Among 10 crystals that contain nitrogen, we look for one with a density of 5.586 g/cm³, to within 0.300 g/cm³. Each candidate is calculated in turn, with PBEsol in Quantum ESPRESSO 7.5.

We start from the known mean atomic mass of each candidate:

| candidate | mean atomic mass (u) |
|---|---|
| Zr3Hf3N4 (Cm) | 86.5 |
| AlB3P2N2 (P3m1) | 18.7 |
| Sc2AlGaN4 (P3m1) | 30.3 |
| Zr3HfCN3 (Pm-3m) | 63.3 |
| Ta3Nb2VN3 (Cm) | 91.3 |
| In6As4PN (Pmm2) | 86.1 |
| TaRuCN (P3m1) | 77.0 |
| Sc2InBN4 (P2/m) | 33.9 |
| Nb2Cr3WN6 (Cmmm) | 50.8 |
| YSc2Ga2N5 (R3m) | 38.8 |

We can use a trend from earlier results. For crystals that contain nitrogen, the density is mostly higher where the mean atomic mass is higher. Starting with AlB3P2N2, we get 3.119 g/cm³. Too low, so we move to a higher mean atomic mass and try YSc2Ga2N5 (38.8 u), which gives 5.825 g/cm³. This crystal meets the target, and we stop after two runs.